**Matching a prescribed effective hole mass within a set of crystals that contain sulfur**

Using Quantum ESPRESSO 7.5 with PBEsol, effective hole mass is calculated candidate by candidate to find which of 9 crystals that contain sulfur reaches 0.45 mₑ within 0.04 mₑ.

The table below lists the band gap of each candidate, known from earlier calculations.

<table>
<tr><th>candidate</th><th>structure</th><th>band gap (eV)</th></tr>
<tr><td>Na8Se3S</td><td>Pm-3m</td><td>2.1</td></tr>
<tr><td>MgMnS2</td><td>R3m</td><td>0.5</td></tr>
<tr><td>BaSrZn2S2O2</td><td>Amm2</td><td>2.2</td></tr>
<tr><td>Zn5TeSe3S</td><td>Imm2</td><td>1.0</td></tr>
<tr><td>Al4SeC2S</td><td>I-4</td><td>1.3</td></tr>
<tr><td>MgS</td><td>zinc blende</td><td>3.3</td></tr>
<tr><td>Li2SO4</td><td>Cmcm</td><td>6.2</td></tr>
<tr><td>Al2S3</td><td>Cc</td><td>2.8</td></tr>
<tr><td>Ca2ZrSnS6</td><td>P2_1/c</td><td>0.7</td></tr>
</table>

The choice of candidates relies on a trend from earlier results for crystals that contain sulfur: a larger band gap mostly goes with a larger effective hole mass.

The first candidate, Li2SO4, gives an effective hole mass of 2.26 mₑ. Since the value is too high, Zn5TeSe3S is tried next, having a smaller band gap of 1.0 eV. It yields 0.24 mₑ. A straight line through the last two results puts the target at a band gap of about 1.5 eV. Closest among those left is Al4SeC2S (1.3 eV), which gives 0.43 mₑ. With this, the crystal sought is found after three runs.